The task is to determine at which biaxial strain in the (001) plane the minimum direct gap of Ta3NbO10 (Amm2) comes to 2.627 eV within 0.020 eV. Each run is a PBEsol calculation in GPAW 26.7.0. Only the settings -1.6, -0.8, 0, +0.8 and +1.6 % are open to calculation, so the search proceeds over this list alone.

We begin at +1.6 % and obtain 2.533 eV. The value from the first run, made at an extreme setting, is too low. Because no setting lies further out on that side, the search must turn toward the others, and the next run, with 0 %, gives 2.712 eV.

The straight line through the two latest runs meets the target at about +0.76 %. Taking the nearest available setting, +0.8 %, we find 2.622 eV. That is close enough to 2.627 eV to meet the tolerance, and the search is therefore finished.